The target is a maximum zone-centre phonon frequency without LO shift of 286 cm⁻¹, within 10 cm⁻¹. The candidates are 12 crystals that contain oxygen. They are calculated one after the other with LDA in SIESTA. The mean nearest-neighbour distance of every candidate has been calculated before. These values appear in the table.

| candidate | structure | mean nearest-neighbour distance (Å) |
|---|---|---|
| GeSb2O6 | P-31m | 2.0613 |
| ZnSnO3 | R3m | 2.0292 |
| SrTiO3 | cubic perovskite | 2.0882 |
| Li2O | rutile | 1.8656 |
| YNbO4 | Cmmm | 2.0096 |
| CaCuSO | Pmmm | 2.2083 |
| RuO2 | rutile | 1.9234 |
| PdO | P4_2/mmc | 2.0053 |
| MgHf2ZnO6 | R3 | 2.0115 |
| LiBiO3 | R-3 | 2.0845 |
| AgO | P4_2/mmc | 2.1009 |
| CdO | rock salt | 2.3250 |

Earlier work on crystals that contain oxygen links mean nearest-neighbour distance to maximum zone-centre phonon frequency without LO shift. A larger mean nearest-neighbour distance mostly comes with a lower maximum zone-centre phonon frequency without LO shift. The choice of candidates follows this. We start with GeSb2O6, which gives 607 cm⁻¹. This is too high. The next candidate should have a larger mean nearest-neighbour distance. CdO, at 2.3250 Å, gives 289 cm⁻¹. Its result lies within the tolerance of the target value, 286 cm⁻¹. This crystal is the one sought.